# Volume per atom of Sr3SiO (Imma) as a function of biaxial strain in the (100) plane

For Sr3SiO (Imma), the volume per atom should be 25.803 Å³, within 0.030 Å³. Which biaxial strain in the (100) plane gives this? HSE06 calculations in VASP 6.6.1 are used to find out. Runs are possible only at -0.5, 0, +0.5 and +1 %.

At +1 %, the first run gives 26.002 Å³.

The value so far is too high. We know that stretching a crystal usually gives it more volume. So the next setting is 0 %. It gives 25.602 Å³.

A straight line through the last two runs reaches the target at about +0.50 %. The nearest available setting is +0.5 %. It gives 25.802 Å³.

This is within the tolerance of the target value. We stop here after three runs.